Among 12 crystals of space group I2_12_12_1, I searched for one with a minimum direct gap of 1.43 eV, to within 0.10 eV, calculating candidates one by one with PBEsol in the unnamed code.

The volume per atom of each candidate is known from earlier calculations:

| candidate | volume per atom (Å³) |
|---|---|
| LiGaSeS | 21.253 |
| PNO | 12.587 |
| CdSiAsP | 22.221 |
| MgSiAsP | 21.942 |
| InAgPBr | 27.612 |
| LiInSeS | 24.000 |
| AlAuSeS | 21.990 |
| ZnSnAsP | 23.591 |
| ZnSiAsP | 19.945 |
| GaAgTeSe | 26.971 |
| AsNO | 14.949 |
| Zn2HgS3 | 18.904 |

For crystals of space group I2_12_12_1, earlier results suggest that the minimum direct gap is mostly smaller when the volume per atom is larger. I pick the next candidate with this in mind.

1. For PNO, the first candidate, I get 5.57 eV.
2. To bring the value down I go to a larger volume per atom: LiInSeS at 24.000 Å³ gives 1.87 eV.
3. The last two results define a straight line that reaches the target at a volume per atom of about 25.357 Å³. Of the candidates not yet calculated, GaAgTeSe (26.971 Å³) is closest, and its result is 0.23 eV.

After three runs, I have not found a suitable crystal. The results and the search rule place the wanted volume per atom between 24.000 Å³ and 26.971 Å³, and no remaining candidate lies there. LiInSeS came closest, with 1.87 eV.